This part looks for the thickness of a hydrogen-capped film with (110) faces that gives SiC (zinc blende) a band gap of 3.45 eV, within 0.04 eV. All runs use HSE06@PBE in GPAW. The crystal structures used here had been relaxed beforehand with PBEsol. We can only run the calculation at 4.6, 6.2, 7.7 and 9.2 Å.

Our first run is at 4.6 Å and gives 3.70 eV. A first run at the outermost setting gave a value that was too high. The only way to go from there is toward the other end, so we tried 6.2 Å next and got 3.44 eV. That is inside the tolerance for a target of 3.45 eV, so we stop after two runs.